**Finding the biaxial strain in the (100) plane that gives NiCuAg4Sn2 (Pm) a desired volume per atom**

To find out which biaxial strain in the (100) plane gives NiCuAg4Sn2 (Pm) a volume per atom of 17.910 Å³, within 0.020 Å³, we carry out a series of PBE calculations in VASP. Calculations are available only at the following settings: 0, +0.8, +1.6 and +2.4 %.

We begin at +0.8 % and obtain 17.678 Å³.

With the result too low, we can rely on a simple physical fact: stretching a crystal usually gives it more volume. The setting that this suggests next is +2.4 %, and it gives 17.901 Å³.

With 17.901 Å³ at +2.4 %, the target of 17.910 Å³ is met, and the search ends after two runs.